The target is a minimum direct gap of 0.71 eV for NbSeI2 (single layer), within 0.02 eV. I varied the biaxial strain in its plane and calculated each setting with PBE in CP2K. The crystal structures had been relaxed beforehand with PBEsol, a different method from the one used here. Any run would have to use one of -2.4, -1.2, 0, +1.2 and +2.4 %.

Starting at −2.4 %, I got 0.38 eV. Since the first run already used a setting at the end of the range, there was nowhere to go but back. Its value had been too low. I moved to 0 %. That run gives 0.65 eV. The last step helped, but not enough. +1.2 %, further along, gives 0.71 eV. This one is within the tolerance. The search is finished.